Crystals that contain indium: identification of a crystal with a target mean nearest-neighbour distance

Which of 15 crystals that contain indium has a mean nearest-neighbour distance of 2.5012 Å within 0.0300 Å? Candidates are calculated one after the other with LDA in VASP. The table below gives the mean atomic mass for each candidate.

```
candidate    structure  mean atomic mass (u)
InBP2              R3m                 46.89
In3Au            Fm-3m                135.36
YInAg2Au2         Imm2                135.57
GaIn7As2P6          Pm                 75.57
InNiAu            P3m1                123.49
InN            WC type                 64.41
InPS4              I-4                 45.67
LiGaInPt         F-43m                 96.64
Al2GaInP4         P3m1                 45.30
GaInAg2Te4       I-42m                113.84
ScGaInN3          P2_1                 45.25
Al5InN6          P-3m1                 27.81
In2Cu2Se3S          C2                 78.21
InAg3       Cu3Au type                109.61
Sc3InN4           R-3m                 38.21
```

Among crystals that contain indium, a higher mean atomic mass has mostly been found together with a larger mean nearest-neighbour distance in earlier results. This trend is used to select candidates. Starting with Sc3InN4, the result is 2.2279 Å. The result falls short of the target. The next candidate has a higher mean atomic mass: GaIn7As2P6 (75.57 u), which gives 2.4878 Å. This is the required crystal. The search is complete after two runs.